# Share of Cl replaced by Br as a control parameter for the density of K2WCl6 (Fm-3m)

For K2WCl6 (Fm-3m), the share of Cl replaced by Br required to bring the density to 3.5 g/cm³, within 0.1 g/cm³, was established by a series of PBE calculations with CP2K. The search is limited to the values 0, 33.3, 50, 83.3 and 100 %, at which calculations can be performed.

A first run at 100 % gave 4.2 g/cm³.

The first run sat at the edge of the available settings and exceeded the target. The search therefore moved inward to 50 %, where the result was 3.7 g/cm³.

From a straight line through the two most recent points, the target is expected at about 30 %. The run at 33.3 %, the nearest available setting, yielded 3.5 g/cm³.

This meets the target: at 33.3 %, a value of 3.5 g/cm³ is obtained, close to 3.5 g/cm³, after three runs.